For BaS (rock salt), the thickness of a film with (001) faces is sought at which a band gap of 2.99 eV is obtained, with a tolerance of 0.01 eV. All runs were carried out with HSE06@PBE in GPAW. The structures used here were obtained from a previous relaxation with PBE. The set of settings for which runs are possible is limited to 9.6, 12.9, 16.1 and 19.3 Å.

At 12.9 Å, a value of 3.06 eV is obtained. This value is too high. Since a single run does not show in which direction the setting must be changed, a second calculation is performed at 9.6 Å, which gives 3.11 eV. The result moved away from the target, and the search is continued in the opposite direction at 16.1 Å, where 3.02 eV is obtained. The change moved the result towards the target without reaching it, so the setting is advanced further to 19.3 Å. This gives 2.99 eV. Since the deviation from 2.99 eV is within the tolerance, this setting was accepted and the search was terminated after four runs.

The calculations discussed in this section are collected below, listed in the order in which they were made.

```
thickness (Å)  band gap (eV)
12.9                    3.06
9.6                     3.11
16.1                    3.02
19.3                    2.99
```